Target for this search: a bulk modulus of 97.2 GPa, within 3.0 GPa, among 11 crystals that contain strontium. The candidates are calculated one by one with SevenNet-0 in SevenNet.

The table below lists the formation energy of the candidates, taken from previous calculations.

```
candidate             structure  formation energy (eV/atom)
SrLaCu10                 P6/mmm                     −0.1251
SrCaIr3O8                   R3m                     −1.4692
Ba2Na4SrCaBi4              C2/m                     −0.7159
BaSrIn2O5                    Cm                     −2.1114
SrCaCr2Bi4                 P4mm                     −0.2140
SrZrNi2Sb2                  R3m                     −0.7118
Ba2SrCaAg4Bi4              C2/m                     −0.6419
SrPbO3         cubic perovskite                     −1.6421
Sr2CuTeO6                  I4/m                     −1.8385
BaSrO4                     Amm2                     −1.8452
Sr2Ge                  P6_3/mmc                     −0.4587
```

Earlier results for crystals that contain strontium show that those with a higher formation energy mostly have a lower bulk modulus. This trend guides the choice of candidates here. The search began with SrZrNi2Sb2. Its bulk modulus came out as 64.0 GPa. Too low. Following the rule of thumb, SrCaIr3O8 was chosen next for its lower formation energy of −1.4692 eV/atom, and it gave 100.1 GPa. This identifies the crystal in question, and no further candidates were examined.